Among 11 nitrogen-doped crystals that contain carbon, one is sought whose maximum gap near the Fermi level lies within 0.100 eV of 3.190 eV. The maximum gap near the Fermi level is obtained candidate by candidate from PBEsol calculations in Quantum ESPRESSO. Values of the change in volume per atom from earlier calculations are given for each candidate in the table below.

| candidate | crystal structure | defect | change in volume (%) |
|---|---|---|---|
| TiC | zinc blende | N-doped, cell of 32 atoms | -0.7 |
| HfSi4C5 | I-4 | N-doped, cell of 40 atoms | -0.6 |
| Ti2Si3C5 | Cm | N-doped, cell of 30 atoms | -0.8 |
| NbInC2 | P6_3mc | N-doped, cell of 32 atoms | -0.6 |
| MgCO3 | R-3c | N-doped, cell of 30 atoms | 0.9 |
| NaAlH2CO5 | Imma | N-doped, cell of 40 atoms | 0.7 |
| C | diamond | N-doped, cell of 54 atoms | 0.3 |
| SiC | wurtzite | N-doped, −0.75% biaxial strain in the (0001) plane, cell of 36 atoms | -0.2 |
| BeSiCO | Pmm2 | N-doped, cell of 32 atoms | -0.7 |
| Si4SnC5 | Cm | N-doped, cell of 30 atoms | -0.7 |
| ZrSiC2 | R3m | N-doped, cell of 28 atoms | -0.7 |

For nitrogen-doped crystals that contain carbon, earlier calculations indicate that the maximum gap near the Fermi level is mostly larger where the change in volume per atom is larger. The selection of candidates follows this trend.

For N-doped Ti2Si3C5, the first candidate, the maximum gap near the Fermi level comes out at 1.112 eV.

With the result below the target, N-doped C follows, having a change in volume per atom of 0.3 %, which is larger. Its result is 3.139 eV.

This crystal meets the target within the tolerance and is the one sought, found after two runs.